### Searching crystals of three elements for a given minimum direct gap

The task is to find, among 12 crystals of three elements, one with a minimum direct gap of 5.769 eV ± 0.100 eV. The candidates are calculated one after another with r2SCAN0 in VASP. All calculations used structures previously relaxed with PBEsol. The following table gives the known mean atomic mass of every candidate.

```
candidate,structure,mean atomic mass (u)
Sc3GaN4,Cmmm,32.6
Ga3AsP2,P3m1,57.7
GaCuO2,P6_3/mmc,41.3
HfSiC2,R3m,57.6
GaAl3N4,P-43m,25.8
TaAlO4,Cmmm,45.3
Cs2SiTe4,P-1,114.9
Sc3InN4,Pm-3m,38.2
NbAlO4,P-4m2,30.6
TiSn3O6,P4/mmm,50.0
SnSiO4,P2,35.1
LiAlO2,Pna2_1,16.5
```

For crystals of three elements, earlier results suggest that a higher mean atomic mass usually comes with a smaller minimum direct gap, so the choice follows that trend. The first candidate is LiAlO2. Its minimum direct gap comes out as 8.222 eV. This is too high, so a crystal with a higher mean atomic mass is taken next: TiSn3O6, with 50.0 u. It gives 3.323 eV. The last two points, taken on a straight line, give about 33.3 u as the mean atomic mass for the target. The nearest remaining crystal is Sc3GaN4, at 32.6 u, and it yields 2.586 eV. The result for Sc3GaN4 does not follow the rule of thumb, since it is further from the target. The mean atomic mass is only part of the picture, and the search goes on. A candidate with a lower mean atomic mass should bring the value up. The next one is GaAl3N4, whose mean atomic mass is 25.8 u, and it gives 5.761 eV. This crystal is the one sought, and the search ends.